We search 15 crystals that contain gallium for a longitudinal speed of sound of 7.20 km/s, within 0.10 km/s, calculating one candidate at a time with optB88-vdW in CP2K 2026.2. Here is the volume per atom for each candidate, taken from earlier calculations.

```
candidate     structure  volume per atom (Å³)
GaAlP2            P-4m2                 20.92
GaAlSb2           P-4m2                 30.31
GaAs        zinc blende                 24.11
GaAlAs2           P-4m2                 23.83
AlGaInSb3          P3m1                 32.61
GaP         zinc blende                 21.06
Al2Ga2Sb3P         Cmm2                 27.72
GaN         zinc blende                 11.91
AlGa3Sb3P           R3m                 27.81
Al3GaSb3P           R3m                 27.65
AlGaInAs3          P3m1                 25.81
GaBP2             P-4m2                 16.06
YGaN2             P-4m2                 15.04
AlGa2As2P         I-4m2                 22.87
GaN            wurtzite                 11.89
```

We lean on a trend from earlier results. In crystals that contain gallium, the ones with a larger volume per atom mostly show a lower longitudinal speed of sound, and that tells us where to look.

We begin with YGaN2 and get 5.76 km/s. Since we're below the target, we try GaN (wurtzite), with its smaller volume per atom of 11.89 Å³. It gives 7.23 km/s. So this is the crystal we are looking for, and we stop after two runs.